The task is to find the biaxial strain in the (0001) plane at which BiSb3Te4Se2 (R3m) has a volume per atom of 32.014 Å³, within 0.040 Å³, using PET-MAD-S 1.6+D3(BJ) calculations in UPET 0.3.1. Here the choice is restricted: a run can be set up at 0, +1, +2 and +3 %, but nowhere else.

Starting at +2 %, the calculation gives 31.829 Å³.

It is well established that stretching a crystal usually gives it more volume. Given that the current value is too low, +3 % is the natural next choice, and it yields 32.021 Å³. This lands close enough to the target of 32.014 Å³, and the search stops there.